A longitudinal speed of sound of 6.59 km/s, within 0.10 km/s, is the target for a search among 13 crystals of space group F-43m. The calculations use PBE in the unnamed plane-wave code, one candidate after another.

From earlier calculations, the candidates have the following values of mean nearest-neighbour distance:

| candidate | mean nearest-neighbour distance (Å) |
|---|---|
| Na2CdGe | 3.07 |
| BaSrZrTiO6 | 2.18 |
| CsLiMoO4 | 2.05 |
| Na2CdSi | 3.02 |
| Na2CdPb | 3.25 |
| TiSiO4 | 1.66 |
| BaSrHfTiO6 | 2.18 |
| CsLiCrO4 | 1.94 |
| CsLiWO4 | 2.06 |
| BaNaTiBiO6 | 2.17 |
| MgHfTlAg | 3.01 |
| HfSiO4 | 1.68 |
| CoW2Si | 2.63 |

For crystals of space group F-43m, earlier results link a larger mean nearest-neighbour distance to a lower longitudinal speed of sound in most cases. The choice of the next candidate follows this trend.

For the first candidate, CsLiCrO4, the longitudinal speed of sound comes out as 4.05 km/s. This is too low, so the next candidate has a smaller mean nearest-neighbour distance: TiSiO4, at 1.66 Å. It gives 8.89 km/s. By a linear estimate, the target lies at a mean nearest-neighbour distance of about 1.79 Å. The next candidate is HfSiO4, nearest at 1.68 Å, with a result of 6.52 km/s. Its result meets the target of 6.59 km/s within the tolerance, and the search among the crystals ends.